At which pressure does the lattice parameter a of Y (hcp) reach 3.639 Å, within 0.005 Å? Calculations with SCAN in GPAW answer this. We are restricted to the settings 0, 1, 2 and 4 GPa, since these are the only ones for which calculations can be run.

The first run, at 0 GPa, gives 3.671 Å. The value so far is too high. Since pressure usually shortens the lattice parameters, the next setting lies on the side that corrects this, and it is 2 GPa. It gives 3.616 Å. The last two runs, joined by a straight line, point to roughly 1.2 GPa. At 1 GPa, the nearest available setting, the result is 3.642 Å. This lies within the tolerance of the target, so the search ends after three runs.